The candidates are 10 crystals that contain oxygen, and the target is a band gap of 1.1 eV, within 0.1 eV. Calculations with AM05 in Quantum ESPRESSO treat them one at a time.

Earlier calculations provide the formation energy of all candidates, as summarized below.

| candidate | structure | formation energy (eV/atom) |
|---|---|---|
| TiSnO4 | F-43m | -2.13 |
| La2YScO6 | P3m1 | -3.33 |
| BaAg2O2 | P-3m1 | -0.89 |
| YTaO4 | I-4m2 | -3.16 |
| InAuO | P4/mmm | 0.08 |
| TaAlO4 | I-4m2 | -2.81 |
| La2LuYO6 | P3m1 | -3.41 |
| YTlO3 | R32 | -2.04 |
| ScTaO4 | I-4m2 | -3.15 |
| NaNbO3 | P4mm | -2.45 |

Earlier results for crystals that contain oxygen show that those with a higher formation energy mostly have a smaller band gap, and this guides the choice of candidates.

For TaAlO4, the first candidate, the result is 2.3 eV. This is too high, so a crystal with a higher formation energy is next: YTlO3, with -2.04 eV/atom. It gives 1.1 eV. This is the crystal sought, and the search ends.